How to screen crystals that contain gold for a target mean nearest-neighbour distance

This search goes through 9 crystals that contain gold to find one with a mean nearest-neighbour distance of 2.6856 Å, within 0.0200 Å. The mean nearest-neighbour distance is calculated with r2SCAN in VASP, one candidate at a time. To guide the choice, the table below gives the known mean atomic mass for every candidate.

| candidate | structure | mean atomic mass (u) |
|---|---|---|
| LiAuBr2 | R-3m | 90.93 |
| CsAu3O2 | P-3m1 | 125.97 |
| In2CoAu4Sn | Pmm2 | 149.40 |
| LuAuSi | P-6m2 | 133.34 |
| In3Au8Bi | P-6m2 | 177.43 |
| NaAuCl2 | P4/mmm | 72.72 |
| AgAu3 | Pmmn | 174.69 |
| TlAuTe2 | I-4m2 | 164.14 |
| InAu3O2 | Pmma | 122.95 |

Among crystals that contain gold, those with a higher mean atomic mass have mostly shown a larger mean nearest-neighbour distance in earlier results. That rule guides the choice here.

The first candidate is AgAu3, and its mean nearest-neighbour distance comes out as 2.8905 Å. The value lies above the target. A crystal with a lower mean atomic mass is therefore next: In2CoAu4Sn, whose mean atomic mass is 149.40 u. It gives 2.7405 Å. A straight line through the last two results puts the target at a mean atomic mass of about 140.14 u. Among the crystals left, LuAuSi comes nearest (133.34 u), and it gives 2.6534 Å. So far the search has not found a match. From the results and the rule that guided the search, the crystal we want should have a mean atomic mass between 133.34 u and 149.40 u, yet none of the remaining candidates falls in that range. The closest result came from LuAuSi, with 2.6534 Å.